This search goes through 13 films that contain chlorine to find one with an ionisation energy of 8.98 eV, within 0.10 eV. The ionisation energy is calculated with r2SCAN in VASP, one candidate at a time. For the geometry, the structures were taken as relaxed earlier with PBEsol. The table below collects the band gap for all candidates, known from earlier calculations.

| candidate | crystal structure | film | band gap (eV) |
|---|---|---|---|
| Si3Cl(111) | – | 9 Å, H-capped, Cl at the surface | 1.155 |
| Cs2GeCl6(111) | Fm-3m | 17.7 Å | 2.700 |
| Sr3Cl2F4(111) | – | 10 Å, Cl at the surface | 5.966 |
| CsTlICl(110) | P4mm | 10.2 Å | 3.183 |
| SiGe2Cl(001) | – | 10 Å, H-capped, Cl at the surface | 1.037 |
| KCl(001) | rock salt | 9.4 Å | 5.795 |
| Cs2TiPCl(11-20) | P-6m2 | 4.3 Å | 1.025 |
| RbKCl2(110) | – | 9 Å, Rb at the surface | 5.162 |
| CsKCl2(110) | – | 9 Å, Cs at the surface | 4.677 |
| CaCl2(311) | fluorite | 10.0 Å | 5.812 |
| Cd2AsCl(11-20) | P3m1 | 8.9 Å | 1.016 |
| PbCl2(110) | fluorite | 12.2 Å | 3.715 |
| K3S2Cl3O7(010) | – | 8 Å, S at the surface | 3.795 |

For films that contain chlorine, earlier results show a common pattern: when the band gap is larger, the ionisation energy is mostly higher as well. Let's use that to pick candidates.

The first candidate is Cs2TiPCl(11-20), and its ionisation energy comes out as 2.95 eV. Because the result is too low, we choose Sr3Cl2F4(111), whose band gap of 5.966 eV is larger. Its result is 9.00 eV. This is the crystal we were looking for, so the search is finished.